The pressure that brings Hf2WMo3N6 (P3m1) to the wanted density

For Hf2WMo3N6 (P3m1), I look for the pressure at which the density comes to 12.072 g/cm³, within 0.010 g/cm³, using r2SCAN in VASP. I can run the calculations at 0, 1.5, 3, 4.5 and 6 GPa and at no other settings.

I start at 3 GPa and get 12.017 g/cm³.

So far the value comes out too low. I choose 4.5 GPa next because pressure raises the density, and it gives 12.070 g/cm³.

This meets the target 12.072 g/cm³ within the tolerance, so no further runs are needed.